The mean nearest-neighbour distance of V (bcc) as a function of the pressure

The question here is which pressure brings the mean nearest-neighbour distance of V (bcc) to 2.540 Å within 0.001 Å, and we address it with WC in Quantum ESPRESSO 7.5. Because the runs could be performed only at 0, 1.5, 3 and 6 GPa, the search for the wanted value is restricted to these settings.

Starting at 1.5 GPa, the calculation returns 2.557 Å.

The value so far was too high. Because pressure usually brings the atoms closer together, the next run used 3 GPa, which gave 2.551 Å.

Drawing a straight line through the last two results places the target near 5.8 GPa. The run at 6 GPa, the nearest possible setting, gives 2.539 Å.

The search ends at 6 GPa, where the result of 2.539 Å meets the target of 2.540 Å, after three runs.